Target for HgSbSeS2 (single layer): a band gap of 1.97 eV, within 0.01 eV. I vary the biaxial strain in its plane and calculate each setting with HSE06@PBE in GPAW. The structures were relaxed beforehand with PBEsol, not with the method used here. I can only run the calculations at 0, +0.8, +1.6 and +3.2 %.

Starting point: 0 %, giving 1.87 eV.
Result of the first run too low, and that run used the extreme setting at its end of the range. So I can only move one way. +1.6 % gives 1.97 eV.
Close enough to 1.97 eV. I stop the search after two runs.